The aim is to find the strain along [0001] under uniaxial stress at which GaAlAs2 (R3m) attains a mean nearest-neighbour distance of 2.443 Å (tolerance 0.001 Å). Calculations with GFN1-xTB in tblite are used to answer this. The admissible settings are limited to -1.5, -0.75, 0, +0.75 and +1.5 %.

A first calculation is made at −0.75 %, with the result 2.433 Å. At this stage the result is too low. It is known that stretching a crystal usually moves its atoms apart. The search therefore moves to +0.75 %, where the value is 2.443 Å. The target is thereby reached within the tolerance, which ends the search after a total of two runs.